Sought is the pressure at which TiPbSO2 (Amm2) has a lattice parameter c of 5.572 Å (within 0.010 Å). Calculations with PBE in VASP are used for this. No settings other than 0, 4, 8 and 12 GPa are accessible for the runs.

First, 0 GPa is tried. This gives 5.792 Å. Because pressure usually shortens the lattice parameters, a value that is too high indicates on which side the next setting should lie. The setting 4 GPa was taken and yielded 5.694 Å. The last two runs are joined by a straight line, which meets the target at about 9.0 GPa. The nearest setting, 8 GPa, gives 5.623 Å. About 10.9 GPa is obtained as a linear estimate from the last two runs. 12 GPa is the nearest setting available, and 5.566 Å is found there. This result is accepted, as it falls within the tolerance of the target. The search required four runs.

For reference, all runs are collected below in the order in which they were made.

```
pressure (GPa)  c (Å)
0               5.792
4               5.694
8               5.623
12              5.566
```